The task is to find the biaxial strain in the (001) plane at which Si5Ge (Cm) has a mean nearest-neighbour distance of 2.3800 Å, within 0.0020 Å. The calculations are carried out with PET-OMAD-S in UPET 0.3.1. Calculations can only be run at the following settings: -1.2, 0, +1.2 and +2.4 %.

At 0 %, the first calculation gives 2.3514 Å.

Our value is too low. It is known that stretching a crystal usually moves its atoms apart, so the search continues with +1.2 %. This gives 2.3667 Å.

A linear estimate from the last two runs puts the target at about +2.2 %. The nearest setting we can use is +2.4 %, giving 2.3807 Å.

This is within the tolerance, so the search stops here.

All of the runs mentioned in this section are set out in the table below, in order of when they were carried out.

```
strain (%)  mean nearest-neighbour distance (Å)
0                                        2.3514
1.2                                      2.3667
2.4                                      2.3807
```